## Matching a required electronic permittivity within a set of crystals of space group R-3m that contain selenium

This search looked for a crystal among 12 crystals of space group R-3m that contain selenium whose electronic permittivity was 6.206 to within 0.100. Each candidate was calculated separately with PBEsol in VASP. The following values of minimum direct gap, one per candidate, came from earlier calculations.

```
candidate   minimum direct gap (eV)
NaYbSe2                         2.8
CsScSe2                         1.9
AlCuSe2                         1.7
LiYSe2                          2.6
YTlSe2                          1.7
CsLaSe2                         2.3
NaYSe2                          2.7
Cs2CdSe2O6                      3.9
RbScSe2                         2.0
CsYSe2                          2.4
LaTlSe2                         2.0
Mg2TeSe                         1.3
```

In earlier results for crystals of space group R-3m that contain selenium, a lower electronic permittivity was mostly found where the minimum direct gap was larger. This trend guided the search. Cs2CdSe2O6 was calculated first and gave 3.442. The value was too low. The search moved to a smaller minimum direct gap with LiYSe2 (2.6 eV), which gave 7.166. A straight line through the last two results gave about 2.9 eV for the minimum direct gap at the target. The candidate left closest to this was NaYbSe2, at 2.8 eV, and it gave 6.193. This crystal was accepted as the one sought, which ended the search.